**Maximum zone-centre phonon frequency without LO shift screening of crystals of three elements**

The task is to find which of 9 crystals of three elements has a maximum zone-centre phonon frequency without LO shift of 324 cm⁻¹, within 20 cm⁻¹. We calculate the maximum zone-centre phonon frequency without LO shift one candidate at a time with revPBE in SIESTA 5.4.2.

The table below lists the mean nearest-neighbour distance of each candidate from earlier calculations.

| candidate | mean nearest-neighbour distance (Å) |
|---|---|
| AlBi3N4 (P-43m) | 2.15 |
| ScGaO3 (cubic perovskite) | 2.22 |
| SrAg4Bi2 (R-3m) | 3.06 |
| Ca3GeO (Pm-3m) | 2.59 |
| NaRhO2 (Fd-3m) | 2.19 |
| ZnGeN2 (P3m1) | 1.92 |
| TaNbP2 (Imm2) | 2.55 |
| BaZrO3 (cubic perovskite) | 2.30 |
| GaInSb2 (P3m1) | 2.78 |

Among crystals of three elements, those with a larger mean nearest-neighbour distance mostly have a lower maximum zone-centre phonon frequency without LO shift, according to earlier results. We use this to choose the next candidate.

Starting with GaInSb2, we obtain 196 cm⁻¹. Too low. The next choice is TaNbP2, with a smaller mean nearest-neighbour distance of 2.55 Å, and it returns 392 cm⁻¹. A linear estimate places the target at about 2.63 Å in mean nearest-neighbour distance, so we run Ca3GeO, whose mean nearest-neighbour distance of 2.59 Å is nearest. The result is 317 cm⁻¹. That result matches the target within the tolerance, and this crystal is the one the search looks for.